At which strain along [100] under uniaxial stress does the minimum direct gap of BaTiO3 (P4mm) come to 3.755 eV, within 0.007 eV? We answer this with G0W0@PBE calculations in ABINIT 10.8.3. The calculations start from structures previously relaxed with PBEsol. Calculations are available only at -1, -0.5, 0, +0.5 and +1 %.

A first run at 0 % returns 3.717 eV.

Since the result falls short of the target and the direction of change is not yet known, a second run follows at +1 %, yielding 3.652 eV.

Drawing a straight line through the last two results gives about −0.58 % for the target. At −0.5 %, the nearest setting available, the result is 3.753 eV.

This result lies within the tolerance, which ends the search after three runs.

For reference, the table gives all runs in the sequence in which they were performed.

```
strain (%)  minimum direct gap (eV)
0                             3.717
1                             3.652
−0.5                          3.753
```